**Search over pressure for a target lattice parameter c in ScNbO4 (P-4m2)**

Calculations with PBE in CP2K were run to find the pressure that brings the lattice parameter c of ScNbO4 (P-4m2) to 5.26 Å, within 0.01 Å. For this search, the permitted settings are 0, 3, 6 and 12 GPa and no others.

The search begins at 3 GPa, which gives 5.21 Å. It is known that pressure usually shortens the lattice parameters. As the current value is too low, the next setting is 0 GPa, and it gives 5.26 Å. This lies within the tolerance, and the search ends here.